The target is a net spin moment per atom of 0.223 μB for BeCo (CsCl type), within 0.008 μB. We calculate with PBEsol in VASP 6.6.1 to locate the thickness of a film with (110) faces that gives it. Runs are available at 3.6, 7.3, 10.9 and 14.5 Å and at no other setting.

The search begins at 10.9 Å, which gives 0.247 μB. The value lies above the target. With only one run, the direction is unclear, so a second run at 7.3 Å follows and gives 0.282 μB. The last change takes the value away from the target, so we calculate at 14.5 Å, on the other side, and get 0.228 μB. This is within the tolerance, so the search ends.